We wanted to find the strain along [0001] under uniaxial stress at which In3As2P (P3m1) had a uniaxial stress of 1.8 GPa, give or take 0.2 GPa. For that we ran PET-OMat-S in UPET 0.3.1. Only the settings -2, -1, +1 and +2 % are admissible for the calculations.

The first run, at −2 %, gave −1.8 GPa. Since more stretching needs more tensile stress, and our value was too low, we went to +1 % next. It came out at 0.8 GPa. Going by a straight line through the two latest results, the target sat at roughly +2.2 %. The closest setting on offer was +2 %, which came out at 1.7 GPa. That was within the tolerance, so we stopped there.